Which of 12 crystals of space group Pnma has a band gap of 5.751 eV, within 0.100 eV? Candidates are calculated one at a time with PBE in SIESTA 5.4.2. All calculations use structures relaxed earlier with PBEsol. Each candidate is listed with its known mean atomic mass:

| candidate | mean atomic mass (u) |
|---|---|
| ZrAs2 | 80.4 |
| CrInO3 | 43.0 |
| LiMnPO4 | 22.4 |
| TiSO5 | 22.8 |
| HfFeSi | 87.5 |
| CaZrS3 | 45.5 |
| HfMoSi | 100.8 |
| ScCoSi | 44.0 |
| LiCdPO4 | 30.6 |
| PdGe | 89.5 |
| BaZrS3 | 64.9 |
| LiMgPO4 | 18.0 |

In earlier results on crystals of space group Pnma, mean atomic masses and band gaps mostly move in opposite directions, a higher mean atomic mass going with a smaller band gap. The search relies on this. LiCdPO4 comes first and gives 3.433 eV. The result lies below the target, so the search moves to a lower mean atomic mass. LiMgPO4, at 18.0 u, gives 5.690 eV. The crystal therefore meets the target 5.751 eV, which completes the search.